To find the biaxial strain in the (001) plane at which TiO2 (P2_1/c) has a volume per atom of 9.87 Å³ (within 0.02 Å³), I ran PET-OMat-S calculations in UPET. We can run the calculations at -1.6, -0.8, 0 and +0.8 % and at no other setting.

The first run is at +0.8 % and gives 10.10 Å³. So far the value is too high. The next setting follows from the fact that stretching a crystal usually gives it more volume, which points to -0.8 %. Its result is 9.87 Å³. The value is acceptably close to 9.87 Å³, so no further runs are needed.